The task is to find, among 13 crystals of space group C2/m, a crystal whose maximum zone-centre phonon frequency without LO shift is 775 cm⁻¹ to within 20 cm⁻¹. I run SevenNet-0 calculations in SevenNet for one candidate after another. From earlier calculations I already know the mean nearest-neighbour distance of each candidate:

\begin{tabular}{lr}
\hline
candidate & mean nearest-neighbour distance (Å) \\
\hline
SiGeSn2O8 & 1.88 \\
Ga2In2SiO8 & 1.87 \\
InAgO & 2.16 \\
Pb6Te5O & 2.97 \\
Hf4CN3 & 2.26 \\
ZnGa4CdO8 & 1.96 \\
Li7InO4 & 1.88 \\
Zr4Hf2C3N3 & 2.30 \\
CaCu2Sn2 & 2.72 \\
Li3Al2Bi2 & 2.79 \\
HfGeO4 & 1.85 \\
Cu5Pt & 2.54 \\
Sc5In2N7 & 2.25 \\
\hline
\end{tabular}

Earlier results on crystals of space group C2/m link a larger mean nearest-neighbour distance to a lower maximum zone-centre phonon frequency without LO shift in most cases, and I rely on that when picking candidates.

My first calculation is for Sc5In2N7, and it gives 586 cm⁻¹. Since the value is too low, I choose a crystal with a smaller mean nearest-neighbour distance, namely ZnGa4CdO8 at 1.96 Å. Its result is 657 cm⁻¹. The result lies below the target. Next I take HfGeO4, with a smaller mean nearest-neighbour distance of 1.85 Å, and obtain 894 cm⁻¹. That is too high, so I turn to a crystal with a larger mean nearest-neighbour distance: SiGeSn2O8, whose mean nearest-neighbour distance is 1.88 Å. It gives 789 cm⁻¹. With this crystal I have found the one with 775 cm⁻¹, after four runs in all.